The aim is a mean nearest-neighbour distance of 2.787 Å for GeBiSbSe4 (single layer), within 0.002 Å, by changing the biaxial strain in its plane. Each setting was calculated with PBEsol, using GPAW. One thing to be aware of is that the setting cannot be varied freely. Runs are possible at -1.2, 0, +1.2 and +2.4 % and at no other values.

The first run, at 0 %, gives 2.778 Å.

The current result is too low, and stretching a crystal usually moves its atoms apart. Putting those two together, the next setting to try was +2.4 %. It gave 2.799 Å.

A linear estimate from the last two runs suggests +1.0 %. I ran the nearest available setting, +1.2 %, and got 2.788 Å.

This result is within the tolerance, which ends the search.